Screening crystals that contain aluminium for a target effective electron mass

This search goes through 13 crystals that contain aluminium one at a time, calculating the effective electron mass with RPBE in VASP 6.6.1, until one reaches 0.562 mₑ within 0.050 mₑ. Before these calculations, all structures were relaxed with PBEsol. From earlier work, the band gap of each candidate is as follows.

| candidate | band gap (eV) |
|---|---|
| AlBiO3 (R3c) | 3.0 |
| ScAlIn2O6 (R3) | 2.8 |
| CsAlSiO4 (Pnc2) | 4.1 |
| TaNbAl2O8 (Cm) | 3.7 |
| ScHf2AlO7 (C2) | 4.2 |
| Al4SiO8 (C2/m) | 4.7 |
| Y2ScAlIn4N8 (P3m1) | 1.0 |
| CsAlSiO4 (P1) | 4.3 |
| YAlN2 (P3m1) | 2.1 |
| YSc2Al2N5 (R-3m) | 0.5 |
| Al2AsP (R3m) | 1.5 |
| Mg2AlInP2O10 (P2_1) | 4.0 |
| Al6Sb3AsP2 (Pmm2) | 0.9 |

The choice is steered by earlier results for crystals that contain aluminium, in which band gap and effective electron mass mostly rise together, a larger band gap going with a larger effective electron mass. First up is YSc2Al2N5, which gives 0.308 mₑ. Since that is too low, Y2ScAlIn4N8 is run next for its larger band gap (1.0 eV). It gives 0.180 mₑ. The result for Y2ScAlIn4N8 moved away from the target, against the rule of thumb, so band gap is not all that counts. The search goes on. Since that is too low, YAlN2 is run next for its larger band gap (2.1 eV). It gives 0.321 mₑ. On a straight line through the last two results, the target would lie at a band gap of roughly 4.0 eV. Among the remaining candidates Mg2AlInP2O10 comes closest, with 4.0 eV. It gives 0.561 mₑ. That is the one. Four runs in all.